# A target formation energy among crystals of four elements

The target is a formation energy of −0.650 eV/atom, with a tolerance of 0.090 eV/atom. There are 13 crystals of four elements to choose from. Each formation energy comes from a PBE calculation in VASP.

Each candidate has a known mean nearest-neighbour distance from previous calculations. The table shows these values.

```
candidate    structure  mean nearest-neighbour distance (Å)
MgZn2Cd2O5        C2/m                                2.153
ZrHfCN              Cm                                2.296
ZrZnCu2S4          I-4                                2.346
Sr2IrS2O2         Imm2                                2.295
ZrHf2W3N6           P3                                2.102
NiAuSnBi          P3m1                                2.693
LuScTa2O8          I-4                                1.958
NaMn2InSe4       I-42m                                2.583
LiMg6GaO8       P4/mmm                                2.042
CaMgHN              C2                                2.198
CsYCdSe3          Cmcm                                2.865
SrFeNO2         P4/mmm                                2.055
Al2Fe6Si3Sn       P3m1                                2.408
```

For crystals of four elements, earlier data link mean nearest-neighbour distance and formation energy. A larger mean nearest-neighbour distance mostly comes with a higher formation energy. The search follows this link.

The first crystal tried is ZrHf2W3N6, with a formation energy of −1.012 eV/atom.

This lies below the target. Next is CaMgHN, whose mean nearest-neighbour distance is larger, at 2.198 Å. Its result is −0.670 eV/atom.

This crystal is the one that was searched for.